## Tuning the density of CuPt (R-3m) by strain along [0001] under uniaxial stress

Target: a density of 15.38 g/cm³ for CuPt (R-3m), within 0.01 g/cm³. Setting varied: strain along [0001] under uniaxial stress. Method: PBE in SIESTA 5.4.2. Values are available at -1, 0, +1 and +2 %. Other settings have no entries.

We start at 0 %. This gives 15.33 g/cm³. The current value is too low. The next setting is -1 %, because stretching a crystal usually lowers its density. The result is 15.40 g/cm³. No available setting works. -1 % gives a result on one side of 15.38 g/cm³ and 0 % on the other. They are neighbours. Both miss the tolerance. The nearest result is 15.40 g/cm³, from -1 %. Interpolating between the two gives about -0.7 %.